We searched for the pressure that brings the mean nearest-neighbour distance of CuAg2Sn (Pmn2_1) to 2.78 Å within 0.01 Å, calculating each setting with PBEsol in SIESTA 5.4.2. Calculations are available only at 0, 5, 10, 15 and 20 GPa, so the answer is limited to these settings.

Starting at 10 GPa, we obtain 2.75 Å. So far the result is too low. Because pressure usually brings the atoms closer together, the search continued with 0 GPa and obtained 2.81 Å. A straight line through the last two runs reaches the target at about 5.0 GPa. The nearest available setting is 5 GPa, which gives 2.78 Å. That is close enough to the target, 2.78 Å, and the search stops here after three runs.